Setting the transverse speed of sound of Al3Ga2InP6 (Cm) by adjusting the share of P replaced by N

Using PET-MAD-S 1.6 in UPET 0.3.1, I searched for the share of P replaced by N at which Al3Ga2InP6 (Cm) has a transverse speed of sound of 4.03 km/s, within 0.04 km/s. Settings other than 0, 16.7, 66.7 and 83.3 % could not be run, so only those values are covered.

At 0 %, the first calculation comes out at 3.58 km/s.

With the first run at the end of the range already too low, the search could only move one way. Running 66.7 % gave 4.03 km/s. With that, the target is met within tolerance and no further runs are needed.